This section seeks, among 12 films that contain aluminium, a crystal whose ionisation energy equals 4.931 eV to within 0.060 eV, with each candidate calculated in turn using LDA as implemented in CP2K 2026.2.

As a starting point, the table below collects the band gap of each candidate, as obtained in earlier calculations.

| candidate | crystal structure | film | band gap (eV) |
|---|---|---|---|
| Al2O3(100) | C2/m | 5.7 Å | 4.39 |
| AlGaInN3(001) | P2_1 | 9.8 Å | 1.69 |
| AlBSb2(11-20) | R3m | 8.1 Å | 0.42 |
| AlInAs2(11-20) | P3m1 | 6.2 Å | 0.86 |
| GaAlP2(100) | P-4m2 | 5.8 Å | 0.33 |
| AlGaSbP(11-20) | R3m | 4.1 Å | 1.66 |
| AlIn3As4(010) | Cm | 10.5 Å | 0.78 |
| Y2Al4Ga3N9(010) | – | 14 Å, Y at the surface | 1.17 |
| Zn7Al7Sb2P5S7(11-20) | – | 13 Å, Sb at the surface | 1.53 |
| GaAlN2(11-20) | P3m1 | 7.9 Å | 2.22 |
| AlInCu2O4(010) | C2/m | 6.0 Å | 0.46 |
| AlGa2N3(010) | Immm | 6.2 Å | 0.27 |

The choice of candidates is guided by earlier results for films that contain aluminium, in which the ionisation energy is mostly higher where the band gap is larger.

The search opens with AlInCu2O4(010), for which the ionisation energy comes to 5.013 eV. With the value too high, the next choice is AlBSb2(11-20), which has a smaller band gap of 0.42 eV and gives 4.934 eV. With this result, the crystal in question is identified as the one that was sought, after two runs in total.